Which of these 10 crystals of space group P3m1 has a Debye temperature of 204.0 K? We accept anything within 20.0 K and check candidates one by one with PET-MAD-S 1.6 calculations in UPET.

For every candidate we already know the mean atomic mass, listed below.

\begin{tabular}{lr}
\hline
candidate & mean atomic mass (u) \\
\hline
ZnCdSe2 & 83.9 \\
Al3Ga3Sb5As & 81.2 \\
HfTiVN3 & 53.2 \\
Ga5GePb2 & 104.5 \\
AlCuAgIr & 97.7 \\
AlGa2SbP2 & 58.4 \\
HfTiNbN3 & 60.2 \\
InCu2Pd2SnBi2 & 123.9 \\
HfTiTaN3 & 74.9 \\
Hg2TeS & 140.2 \\
\hline
\end{tabular}

Earlier results for crystals of space group P3m1 show that those with a higher mean atomic mass mostly have a lower Debye temperature, and we use this to guide the choice.

The first candidate is Hg2TeS, which gives 142.3 K.

This is below the target. The next crystal is InCu2Pd2SnBi2, whose mean atomic mass of 123.9 u is lower. It gives 191.9 K.

InCu2Pd2SnBi2 meets the target with 191.9 K. That took two runs.